For BN (P6_3/mmc), we look for the strain along [1-100] under uniaxial stress at which the band gap comes to 3.957 eV, within 0.005 eV. Each run is a calculation with GFN1-xTB in tblite. Calculations are available only at the following settings: 0, +1.2, +2.4 and +3.6 %.

A first run at +3.6 % yields 3.919 eV.
Since the first run already sat at one end of the range of settings and its value was too low, the remaining candidates all lie on one side of it. Of these, +1.2 % comes next, and it gives 3.994 eV.
From a straight line through the two most recent results, the target lies at about +2.4 %. So the next run is at +2.4 %, the nearest available setting. It gives 3.957 eV.
This lies close enough to the target, and we stop here.